Among 14 lanthanum-doped crystals, which one has a change in volume per atom of 2.7 %, within 0.2 %? PET-OMat-S calculations in UPET are run for one candidate at a time. From earlier calculations, the candidates have the following values of distance to the site's neighbours.

```
candidate   crystal structure                      defect  mean distance to neighbours (Å)
YTaO4                    P2/c  La-doped, cell of 24 atoms                             2.49
Sc2O3                    C2/m  La-doped, cell of 30 atoms                             2.39
BaSrTiSnO6              F-43m  La-doped, cell of 40 atoms                             2.82
CaPbH4                 Pmn2_1  La-doped, cell of 24 atoms                             2.42
ThGeO4               I4_1/amd  La-doped, cell of 36 atoms                             2.50
TiN                 rock salt  La-doped, cell of 54 atoms                             2.34
Mg2ZrO4                  Imma  La-doped, cell of 28 atoms                             2.34
ScNbO4                   P2/c  La-doped, cell of 24 atoms                             2.39
BaAuAs               P6_3/mmc  La-doped, cell of 24 atoms                             3.42
Sr2GeO4                  Ama2  La-doped, cell of 28 atoms                             2.29
SrAl4                  I4/mmm  La-doped, cell of 25 atoms                             3.48
YRu2Si2                I4/mmm  La-doped, cell of 25 atoms                             3.26
Y2TaNbO8                   C2  La-doped, cell of 24 atoms                             2.48
YC2                    I4/mmm  La-doped, cell of 24 atoms                             2.72
```

For lanthanum-doped crystals, earlier results indicate that the change in volume per atom is mostly smaller where the distance to the site's neighbours is larger. The search uses this to decide which candidate to try.

The search starts with La-doped Sc2O3. The result is 4.3 %. Too high, so the search moves to a larger distance to the site's neighbours. La-doped YC2 has 2.72 Å and gives 2.7 %. This is the one that was looked for, with the target of 2.7 % met.